Control of maximum gap near the Fermi level in BeSe (zinc blende) by share of Se replaced by I

At which share of Se replaced by I does the maximum gap near the Fermi level of BeSe (zinc blende) reach 3.08 eV, within 0.06 eV? This is answered by calculations with HSE06 in VASP. Calculations are available only at the following settings: 0, 3.7, 6.25 and 12.5 %.

At 0 %, the starting point, the result is 3.50 eV. An extreme setting was used first, and the value it produced is above the target. Because no setting lies further out, the search proceeds inward to 6.25 %, which gives 3.07 eV. This is within the tolerance, so the search ends.